InAgI2 (I4/mcm): choosing the biaxial strain in the (110) plane to obtain a given minimum direct gap

The question is at which biaxial strain in the (110) plane the minimum direct gap of InAgI2 (I4/mcm) reaches 0.973 eV, to within 0.010 eV. Calculations with GPAW at the r2SCAN level are used to answer it. Calculations are, however, available only at -1, 0, +1 and +2 %, so the answer must be drawn from these settings alone.

The first run, at 0 %, gives 1.048 eV. The value exceeds the target. Since one run alone does not reveal the direction of change, a further calculation is performed at +1 %, yielding 1.129 eV. On a linear estimate, the target should be met at approximately −0.9 %. The closest setting on offer is −1 %, and there the result is 0.970 eV. This falls within the tolerance, and the search concludes after three runs.